The lattice parameter c of TiTaNb5N7 (I4mm) should come to 30.876 Å, within 0.010 Å. Runs with PBE in VASP search for the pressure that gives it. Settings are limited to 0, 2, 4 and 8 GPa.

A first run at 0 GPa yields 31.173 Å. The value so far is too high. Since pressure usually shortens the lattice parameters, the next run uses 2 GPa, which gives 31.094 Å. Drawing a straight line through the last two results puts the target near 7.5 GPa. The closest available setting is 8 GPa, which gives 30.877 Å. That is close enough to the target of 30.876 Å, and the search stops after three runs.